Our task is to find the biaxial strain in the (0001) plane for which the strain normal to the plane of PdIr (R-3m) comes to -1.50 %, allowing a deviation of 0.20 %. The calculations are done with PBE in SIESTA. Keep in mind that the search is limited to the settings -2.4, -1.2, +1.2 and +2.4 %, because runs can only be carried out at these.

We begin at -2.4 % and obtain 1.74 %. The result so far is too high. Since a crystal that is stretched in a plane usually gets thinner across it, the next setting should lie on the side that corrects this, so we ran -1.2 %, which gave 0.83 %. A linear estimate from the last two runs puts the target at roughly +1.9 %. The nearest setting available is +2.4 %, and the run there yields -1.57 %. This meets the target: at +2.4 %, the value is -1.57 %. The search took three runs.